Which strain along [001] under uniaxial stress gives Sc2Cd3SnO8 (Cm) the volume per atom we want

At what strain along [001] under uniaxial stress does the volume per atom of Sc2Cd3SnO8 (Cm) come to 13.950 Å³ (within 0.006 Å³)? To find out, we ran PBEsol calculations in VASP 6.6.1. Runs can only be done at the following settings: 0, +1, +2 and +3 %.

Our first run is at 0 %, with a result of 13.833 Å³. Running +1 % next gives 13.867 Å³. The choice of side comes from the fact that stretching a crystal usually gives it more volume, and the value before it was too low.

A linear estimate based on the last two runs lands at about +3.4 %. The run at the nearest setting, +3 %, gives 13.952 Å³. This falls inside the tolerance, so the search is finished.